The task is to find the share of In replaced by Ga at which AlIn3P4 (I-42m) has a density of 3.973 g/cm³, to within 0.030 g/cm³, using calculations with PBE in SIESTA. Keep in mind that runs are available only at 0, 16.7, 66.7, 83.3 and 100 %, so the answer has to be one of these values.

Our first run is at 0 %, and it comes out at 4.072 g/cm³. Since the first run already sat at an end of the range and came out too high, the search can only move the other way. 66.7 % gives 3.737 g/cm³. Fitting a straight line through the last two runs, we expect the target at about 20 %, so the next run is at 16.7 %, the nearest possible setting. It gives 3.994 g/cm³. This is close enough to 3.973 g/cm³, so the answer is 16.7 %, where we obtain 3.994 g/cm³. The search took three runs.

Here are all the runs from this section, listed in the order they were carried out.

```
share replaced (%)  density (g/cm³)
0                             4.072
66.7                          3.737
16.7                          3.994
```